Among 16 films that contain oxygen, one with an electron affinity of 5.8 eV is sought. The tolerance is 0.2 eV. Candidates are calculated one after another with PBEsol in CP2K 2026.2. Before these calculations, all structures were relaxed with r2SCAN.

The following table gives the band gap of each candidate. The values come from earlier calculations.

```
candidate	crystal structure	film	band gap (eV)
YNbO4(001)	P2/c	7.9 Å	3.566
Sr2HfSiO6(110)	Fm-3m	5.5 Å	1.565
BaTeO3(001)	P2_1/m	13.5 Å	2.570
SiO2(001)	C2/c	10.3 Å	1.933
KClO3(010)	P2_1/m	8.4 Å	5.073
BaO2(001)	I4/mmm	6.8 Å	2.321
LaAlO3(11-20)	R-3c	5.4 Å	3.686
SrZrO3(001)	Pnma	11.5 Å	3.764
TaCrO4(110)	I4_1md	4.6 Å	0.872
HfO2(110)	I4_1/amd	5.6 Å	3.942
In2O3(100)	C2/m	17.4 Å	0.680
NbNiO4(001)	P2/c	9.9 Å	0.259
TiO2(11-20)	P6_222	6.7 Å	2.742
NbVO5(010)	Cm	5.6 Å	1.698
LiGaPb2O6(10-10)	P-31m	14.0 Å	0.151
Nb2O5(010)	Pmmn	6.4 Å	1.808
```

The choice of candidates is guided by earlier results. For films that contain oxygen, those with a larger band gap mostly have a smaller electron affinity.

Candidate 1 is Sr2HfSiO6(110), with an electron affinity of 3.3 eV. Too low a value calls for a smaller band gap. The next candidate is LiGaPb2O6(10-10), at 0.151 eV. The result is 6.0 eV. This value is close enough to the target. No further crystal is checked.